**Exercise: adjusting the pressure to set the lattice parameter a of NbMoN2 (P-3m1)**

We look for the pressure that brings the lattice parameter a of NbMoN2 (P-3m1) to 2.8529 Å, with a tolerance of 0.0020 Å, using SCAN calculations in VASP 6.6.1. Calculations can only be run at the following settings: 0, 5, 10 and 15 GPa.

At 5 GPa, the first calculation gives 2.8680 Å. The current value is too high, and pressure usually shortens the lattice parameters. This points towards 15 GPa, where the result is 2.8398 Å. From a straight line through the two most recent points, the target lies near 10.4 GPa. At 10 GPa, the nearest available setting, the result is 2.8535 Å. This is within the tolerance, so the search stops here.